# Choice of the biaxial strain in the (10-10) plane for a wanted band gap in AlInCu2O4 (P-3m1)

The band gap of AlInCu2O4 (P-3m1) is to be brought to 1.838 eV, within 0.020 eV. The required biaxial strain in the (10-10) plane is found by runs with HSE06, done in VASP 6.6.1. A separate method, PBEsol, was used earlier to relax the structures. Available settings: -1.5, 0, +1.5 and +3 %. No other settings can be run.

A first run at 0 % gives 2.163 eV. Too high a value is obtained. One run does not show the direction. A second run is therefore made at +1.5 %, with 2.002 eV. A straight line through the last two runs reaches the target at about +3.0 %. The nearest available setting is +3 %. It gives 1.840 eV. The tolerance is met, so no further runs are needed.